We want the biaxial strain in the (0001) plane at which AlGa2In3P6 (P3m1) has a mean nearest-neighbour distance of 2.3987 Å, to within 0.0020 Å. To find it we run PET-MAD-S 1.6+D3(BJ) in UPET at several settings. Only -2.4, -1.2, 0, +1.2 and +2.4 % are available as settings for a run.

A first calculation at 0 % yields 2.4079 Å.

Our last value was too high, and since stretching a crystal usually moves its atoms apart, we know where to look next. The run at −2.4 % gives 2.3902 Å.

A straight line through the last two runs reaches the target at about −1.2 %. The nearest setting we can use is −1.2 %, and it gives 2.3989 Å.

This is within the tolerance, and the search is complete after three runs.